The aim of this part is to find the biaxial strain in the (0001) plane at which the mean nearest-neighbour distance of CdZnS2 (P3m1) reaches 2.383 Å, to within 0.001 Å, using LDA calculations in SIESTA. Only the settings -2, -1, 0, +1 and +2 % were available for the runs.

Starting at 0 %, the calculation returns 2.370 Å. Physics gives a clear hint here: stretching a crystal usually moves its atoms apart. With the value too low, the next setting to try was +1 %, and it produced 2.377 Å.

A straight line through the last two runs reaches the target at about +1.9 %, so the next run was made at the nearest available setting, +2 %, which gives 2.383 Å. This meets the target: at +2 % the result is 2.383 Å, after three runs in total.